The question was at which biaxial strain in the (001) plane the maximum zone-centre phonon frequency without LO shift of LiI (rock salt) reached 200.24 cm⁻¹, within 3.00 cm⁻¹. We answered it with PBEsol calculations in VASP. Runs were possible only at -3, -2, -1 and 0 %.

The first run was at 0 %. It gave 161.37 cm⁻¹. The first run had used the setting at one end of the range. Its result was too low. Only settings on one side were left. The next was -2 %. It gave 200.05 cm⁻¹. The target was 200.24 cm⁻¹, and this result fell within the tolerance. The search ended.